Sr2PtS2O2 (Imm2): finding the pressure that gives a chosen volume per atom

Goal: find the pressure at which Sr2PtS2O2 (Imm2) has a volume per atom of 17.503 Å³ (±0.080 Å³). All runs used PBE in VASP. Runs are only available at 0, 3, 6 and 9 GPa.

I started at 0 GPa and got 19.198 Å³. Since pressure lowers the volume per atom and the value so far is too high, 6 GPa is the next setting to try. It gives 18.015 Å³. Drawing a straight line through the last two results gives about 8.6 GPa. At 9 GPa, the closest setting, the result is 17.554 Å³. That meets the target of 17.503 Å³ within the tolerance, so no further runs are needed.